Pressure of MoSi2 (I4/mmm) versus biaxial strain in the plane normal to [001]: search for a target value

The pressure of MoSi2 (I4/mmm) should reach -3 GPa, within 1 GPa. The biaxial strain in the plane normal to [001] needed for this is found by PBE calculations in the unnamed code. Results can be obtained for -3.56, -2.29, +0.84, +2.59 and +3.64 %, but not for intermediate or other settings.

Starting at -3.56 %, the result is 13 GPa.

Because stretching a crystal lowers the pressure in it, a value that is too high points to the next setting, -2.29 %. It gives 8 GPa.

A straight line through the last two runs reaches the target at about +0.5 %. The nearest available setting, +0.84 %, gives -2 GPa.

The result is within tolerance, which ends the search after three runs.